**Finding the pressure that gives La (bcc) a wanted density**

The aim is to find the pressure at which La (bcc) has a density of 6.49 g/cm³, to within 0.08 g/cm³. Runs are made with MACE-MPA-0 in MACE. The available settings are 0, 1, 2 and 4 GPa. Runs at other values are not possible.

Starting at 0 GPa, the value comes out as 5.98 g/cm³. So far the result is too low. From physics we know that pressure raises the density. Following that, the next run is at 2 GPa, which gives 6.66 g/cm³.

The runs at 0 GPa and 2 GPa lie on either side of the target. We choose 1 GPa between them and obtain 6.24 g/cm³. No available setting meets the tolerance. The target 6.49 g/cm³ falls between the results of the neighbouring settings 1 GPa and 2 GPa. Of these, 2 GPa comes closest, at 6.66 g/cm³. Drawing a straight line between the two results, the target would be reached at about 1.6 GPa.